# Which of the crystals of two elements reaches a chosen density

The task is to find, among 13 crystals of two elements, a crystal with a density of 6.91 g/cm³ within 0.20 g/cm³. We use r2SCAN+D3(BJ) in the unnamed plane-wave code and treat the candidates one by one.

For every candidate the mean atomic mass is already known. The table gives it.

| candidate | structure | mean atomic mass (u) |
|---|---|---|
| TiTe2 | CdI2 type | 101.02 |
| CaO | rock salt | 28.04 |
| HgTe | zinc blende | 164.09 |
| CrB | rock salt | 31.40 |
| KBr | rock salt | 59.50 |
| BN | wurtzite | 12.41 |
| RbSi2 | P4/mmm | 47.21 |
| MoTe2 | P6_3/mmc | 117.05 |
| SnO | P4/nmm | 67.35 |
| MoSe2 | P6_3/mmc | 84.63 |
| MgO | WC type | 20.15 |
| PtSe2 | CdI2 type | 117.67 |
| CdS | zinc blende | 72.23 |

Within crystals of two elements, a crystal with a higher mean atomic mass mostly also has a higher density, according to earlier results. The choice of the next candidate rests on this.

The first candidate is MgO, and its density comes out as 3.52 g/cm³. Since the result falls short of the target, the next candidate has a higher mean atomic mass. We take MoSe2 (84.63 u) and find 6.87 g/cm³. The crystal therefore satisfies the condition, and the search stops here.